Candidates: 10 crystals of space group P3m1. The band gap of each is calculated in turn with HSE06 in VASP 6.6.1 until one reaches 0.73 eV within 0.10 eV. Before these calculations, all structures had been relaxed with PBE.

The table below gives the mean atomic mass of every candidate, which is known beforehand.

| candidate | mean atomic mass (u) |
|---|---|
| Al3Sb2As | 66.6 |
| HgCdTe2 | 142.1 |
| Al2GaInN4 | 36.8 |
| Pb3TeSeS | 143.4 |
| AlIn2N3 | 49.8 |
| Al4SbAs2P | 51.3 |
| LaLuO3 | 72.4 |
| BaSrMnSnO6 | 49.5 |
| ZnCdHgSe3 | 102.5 |
| Si3Ge13 | 64.3 |

Guide for crystals of space group P3m1: a higher mean atomic mass mostly means a smaller band gap, according to earlier results.

Starting with HgCdTe2, the calculated band gap is 0.45 eV. The last value is too low. Moving to a lower mean atomic mass, the next candidate is ZnCdHgSe3, with 102.5 u. It gives 0.79 eV. The target of 0.73 eV is met by this crystal, and the search stops here.